**Finding the strain along [001] under uniaxial stress that gives Al2AuBi2 (C2/c) a target volume per atom**

At which strain along [001] under uniaxial stress does the volume per atom of Al2AuBi2 (C2/c) reach 24.518 Å³, within 0.004 Å³? Calculations with MACE-MPA-0 in MACE 0.3.16 answer this. Each run must use one of the following settings: -1, -0.5, 0, +0.5 and +1 %.

The first run, at +1 %, gives 24.558 Å³.

The value is too high, and stretching a crystal usually gives it more volume. The next setting is therefore +0.5 %, with a result of 24.537 Å³.

From a straight line through the last two results, the target lies near +0.05 %. At 0 %, the closest available setting, the result is 24.517 Å³.

The tolerance is met, which completes the search after three runs.